### Adjusting biaxial strain in the (001) plane to set the density of In2Pt (antifluorite)

Objective: find the biaxial strain in the (001) plane at which the density of In2Pt (antifluorite) reaches 10.822 g/cm³ within 0.020 g/cm³. Each run is a PBEsol calculation in VASP. Runs are available only at the following settings: -2, -1, 0, +1 and +2 %.

Run 1, at +2 %: 10.716 g/cm³. The current result is too low. It is known that stretching a crystal usually lowers its density. Accordingly, 0 % is chosen next. Result: 10.897 g/cm³. Assuming a linear dependence between the last two runs gives +0.8 %. The closest setting available, +1 %, yields 10.809 g/cm³. This meets the target within the tolerance, which concludes the search.